### Tuning the band gap of SnO2 (rutile) by biaxial strain in the (110) plane

For SnO2 (rutile), the biaxial strain in the (110) plane is adjusted until the band gap comes to 0.549 eV, within 0.040 eV. The band gap is calculated with AM05 in VASP. Runs are available only at -2, -1, 0, +1 and +2 %.

The first run, at 0 %, gives 0.925 eV. The value is above the target. The direction is not yet known. A second run at −2 % gives 1.322 eV. A straight line through the last two results meets the target near +1.9 %. The run at +2 % gives 0.533 eV. This value lies close enough to the target of 0.549 eV. The search is complete.